I wanted to find the pressure at which RbLiMgF4 (P4/mmm) has a band gap of 5.660 eV (tolerance 0.020 eV), so I ran VASP 6.6.1 with PBEsol at several settings. The settings available to me are 0, 2, 4 and 8 GPa, and nothing in between.

My first run, at 0 GPa, gave 5.531 eV.
The value from my first run was too low, and that run had used the last setting available in that direction. That left one side only, so I tried 4 GPa and got 5.764 eV.
Following a straight line through the last two results, I expected the target near 2.2 GPa. So I tried 2 GPa, the nearest setting, and got 5.665 eV.
That falls within the tolerance, so I did not need further runs. It took three runs in all.

Listed in the order I made them, these are all the runs mentioned above.

| pressure (GPa) | band gap (eV) |
|---|---|
| 0 | 5.531 |
| 4 | 5.764 |
| 2 | 5.665 |